Screening of crystals of space group Pm-3m for a set transverse speed of sound

Among 9 crystals of space group Pm-3m, a crystal with a transverse speed of sound of 4.80 km/s, within 0.10 km/s, is sought. Each transverse speed of sound comes from a PBEsol calculation in GPAW, done one candidate after another. For every candidate, the mean atomic mass is known in advance:

| candidate | mean atomic mass (u) |
|---|---|
| Ge4Te3Se | 94.0 |
| Sc3SnC | 53.1 |
| Ca3BiN | 68.6 |
| Mg8SiSn3 | 48.2 |
| Zr3TiN4 | 47.2 |
| Ba4Se3O | 100.3 |
| Zn3PbTe4 | 114.2 |
| Hf3InN4 | 88.3 |
| Sc3AlN4 | 27.2 |

Guiding the choice here is a trend from earlier results for crystals of space group Pm-3m, in which a higher mean atomic mass mostly comes with a lower transverse speed of sound.

Starting with Hf3InN4, the transverse speed of sound comes out as 3.11 km/s. Sc3SnC follows, as its mean atomic mass of 53.1 u is lower and the last result was too low. The result is 4.25 km/s. A straight line through the last two results puts the target at a mean atomic mass of about 36.1 u. Of those left, Sc3AlN4 comes nearest (27.2 u), and it gives 6.33 km/s. The last two results, joined by a straight line, suggest a mean atomic mass near 46.3 u. Next is Zr3TiN4 (47.2 u), the closest remaining, with 4.87 km/s. Here the result falls within the tolerance, identifying this crystal as the one looked for.